We search 9 crystals that contain silver for a formation energy of -0.683 eV/atom within 0.060 eV/atom. The formation energy of each candidate is calculated separately with PBEsol in Quantum ESPRESSO 7.5. Below, each candidate is listed with its known mean atomic mass.

| candidate | mean atomic mass (u) |
|---|---|
| Ag2S (Cmcm) | 82.60 |
| MgAg2C2O6 (R-3) | 32.73 |
| Al2NiAg (R3m) | 55.13 |
| CuAg3 (Cu3Au type) | 96.79 |
| VMn3Ag2O8 (R-3m) | 39.96 |
| Ag3Pb (Cu3Au type) | 132.70 |
| AgPtRhBi (F-43m) | 153.71 |
| CoAgSi2 (Pmn2_1) | 55.74 |
| Al3GaAg4S8 (C2) | 52.41 |

The choice of candidates is guided by earlier results for crystals that contain silver. In these, the formation energy is mostly higher when the mean atomic mass is higher. The search starts with VMn3Ag2O8, which gives -1.449 eV/atom. The result is below the target. A higher mean atomic mass is chosen next: CuAg3, with 96.79 u, which gives 0.072 eV/atom. A straight line through the last two results puts the target at a mean atomic mass of about 68.58 u. Of the remaining candidates, CoAgSi2 comes nearest, with 55.74 u. It gives -0.036 eV/atom. This result is too high, so the next candidate should have a lower mean atomic mass. It is Al3GaAg4S8, with a mean atomic mass of 52.41 u, and gives -0.705 eV/atom. This crystal meets the target within the tolerance. The search is complete.